## Which of the crystals that contain germanium has the wanted minimum direct gap

The aim is to find, among 12 crystals that contain germanium, one with a minimum direct gap of 0.822 eV (tolerance 0.100 eV). Each candidate is calculated in turn with vdW-DF-cx in SIESTA.

For reference, here is the formation energy of every candidate, taken from earlier calculations:

| candidate | structure | formation energy (eV/atom) |
|---|---|---|
| Ge2PbTe3 | Immm | -0.21 |
| MgIn2GeN4 | I-4 | -0.47 |
| Ge2SnTe3 | Immm | -0.20 |
| GeSnSe2 | Cmc2_1 | -0.40 |
| GeO2 | P6_222 | -1.56 |
| Ge2SeS | P2_1/m | -0.36 |
| Si2GeSn | P-4m2 | 0.12 |
| MgZn2Ge3O6 | P3m1 | -1.38 |
| MgGeO2 | P4mm | -1.76 |
| MgGa2GeN4 | I-4 | -0.77 |
| GeBi4Te7 | P-3m1 | -0.22 |
| MgAl2GeN4 | I-4 | -1.21 |

Previous results for crystals that contain germanium say that a higher formation energy mostly means a smaller minimum direct gap, at least within this group. The search relies on that.

The calculated minimum direct gap of GeSnSe2, the first candidate, is 0.285 eV.

The result is too low. MgGa2GeN4, whose formation energy is -0.77 eV/atom and so lower, gives 1.840 eV.

A straight line through the last two results puts the target at a formation energy of about -0.53 eV/atom. The closest remaining candidate is MgIn2GeN4 (-0.47 eV/atom), which gives 0.812 eV.

That is close enough to 0.822 eV to be within the tolerance, so this crystal is the one sought.